The task: find, among 11 crystals that contain aluminium, a crystal whose band gap is 3.4 eV within 0.1 eV. We run HSE06 in VASP 6.6.1, one candidate at a time. We used structures already relaxed with PBEsol and did not relax them again.

For all candidates the mean atomic mass is known in advance:

| candidate | mean atomic mass (u) |
|---|---|
| AlAgSeS (I2_12_12_1) | 61.47 |
| Al2Ga3InAs6 (P31m) | 68.96 |
| Sc2Al3B3N8 (Pm) | 19.71 |
| AlCuW2O8 (P2) | 48.85 |
| YScAlN3 (P2/c) | 33.81 |
| Sc2AlInN4 (R-3m) | 35.97 |
| AlIn2BN4 (Pm) | 40.43 |
| AlGaInSb3 (I4mm) | 96.13 |
| CdAl2O4 (spinel) | 32.91 |
| YScAl4N6 (Pm) | 27.15 |
| VAlO4 (I4_1/a) | 23.65 |

We can use what is known for crystals that contain aluminium. In earlier results, those with a higher mean atomic mass mostly had a smaller band gap, so that is how we pick.

The first candidate is AlCuW2O8, and its band gap comes out as 1.6 eV. Below the target, so a lower mean atomic mass is next: VAlO4 with 23.65 u. Result: 3.4 eV. So this crystal is the one we were looking for.